For ZnGa6SiN8 (Pm), the pressure is sought at which the band gap equals 4.26 eV to within 0.02 eV. The runs were made in GPAW with PBE0@PBE. Relaxation of the crystal structures was carried out earlier with PBEsol. Calculations can be carried out only at the following settings: 0, 3, 6, 9 and 12 GPa.

A first run was made at 0 GPa, giving 3.83 eV. The first run was made at an end of the available range, and the value obtained was too low. Only settings on one side therefore remain, and 3 GPa is used next. A value of 3.95 eV is obtained.

According to a straight line through the last two points, the target lies at about 10.7 GPa. A run at the nearest setting, 12 GPa, yielded 4.26 eV. As the target is reached within the tolerance, the search is stopped. Three runs were made in all.